Using rev-vdW-DF2 in Quantum ESPRESSO 7.5, we calculate the formation energy of 12 crystals that contain tungsten one at a time until one reaches -0.64 eV/atom, within 0.03 eV/atom.

The following table gives the mean atomic mass, already available for all candidates.

| candidate | structure | mean atomic mass (u) |
|---|---|---|
| HfWTe4 | P-6m2 | 145 |
| WMoSeS3 | P3m1 | 76 |
| WMoTe3Se | C2/m | 124 |
| WSeS | C2/m | 98 |
| Ti2WMoTe8 | P-6m2 | 116 |
| WSe3 | ReO3 type | 105 |
| WAsF | P-6m2 | 93 |
| NbW3TeSe4S3 | Cm | 99 |
| W4Te7Se | Cm | 142 |
| TaWSe3S | P3m1 | 106 |
| WSnSe2S2 | P3m1 | 87 |
| WMoSe4 | Cc | 99 |

For crystals that contain tungsten, earlier results indicate that the formation energy is mostly higher where the mean atomic mass is higher. This relation helps in choosing which candidate to try.

We begin with WMoTe3Se, for which the calculation gives -0.23 eV/atom. Being above the target, this result leads us to WMoSe4, which has a lower mean atomic mass of 99 u. The calculation returns -0.64 eV/atom. That crystal meets the target within the tolerance, so the search concludes here, having taken two runs.